Finding a crystal with a set surface energy among films with (11-20) faces

Which of 9 films with (11-20) faces had a surface energy of 0.286 J/m², within 0.070 J/m²? We calculated one candidate after another with PET-OMat-S in UPET 0.3.1. From earlier calculations, the candidates had the following values of mean nearest-neighbour distance:

| candidate | crystal structure | film | mean nearest-neighbour distance (Å) |
|---|---|---|---|
| CdSnSb2(11-20) | R3m | 4.7 Å | 2.793 |
| CdZnS2(11-20) | P3m1 | 9.8 Å | 2.395 |
| VGe2Sb(11-20) | R3m | 3.6 Å | 2.549 |
| Hf4C3N(11-20) | R-3m | 4.9 Å | 2.227 |
| HfTaN2(11-20) | P-6m2 | 6.1 Å | 2.095 |
| In2CS(11-20) | R3m | 5.8 Å | 2.259 |
| NiTeSe(11-20) | P3m1 | 7.4 Å | 2.390 |
| NaSbSeS(11-20) | R3m | 8.1 Å | 2.587 |
| CoPd(11-20) | WC type | 4.0 Å | 2.422 |

We relied on a trend seen earlier for films with (11-20) faces, where those with a larger mean nearest-neighbour distance mostly had a lower surface energy.

1. For the first candidate, HfTaN2(11-20), the surface energy came out as 2.036 J/m².
2. Too high: the next choice was CdZnS2(11-20), whose mean nearest-neighbour distance was larger at 2.395 Å. The result was 0.292 J/m².

This was the crystal being looked for, and the search ended there.